Locating the biaxial strain in the (001) plane at which ZnS (zinc blende) attains a target band gap

Objective: the biaxial strain in the (001) plane at which ZnS (zinc blende) has a band gap of 2.032 eV, to within 0.007 eV. Method: PBEsol as implemented in FLEUR. Calculations are available only at the following settings: -0.8, 0, +0.8 and +1.6 %.

An initial run at 0 % gives 2.104 eV.

Since the value is too high and its dependence on the setting is unknown, a second point at +0.8 % is calculated: 2.036 eV.

As this is within tolerance of the target value, no further runs are needed.